We look for the biaxial strain in the (10-10) plane that gives TaCu3Te3Se (R3m) a volume per atom of 24.7 Å³, to within 0.1 Å³. Each run is a PET-OMat-S+D3(BJ) calculation in UPET. Only a limited set of settings is available. It consists of -2.4, -1.2, 0, +1.2 and +2.4 %.

At 0 %, the first run gives 23.8 Å³.
We know that stretching a crystal usually gives it more volume. The current value is too low. This points to +1.2 % as the next setting. The result is 24.2 Å³.
The linear estimate from the last two runs is +2.7 %. Nearest to that is +2.4 %, which gives 24.7 Å³.
It meets the tolerance. In total the search took three runs.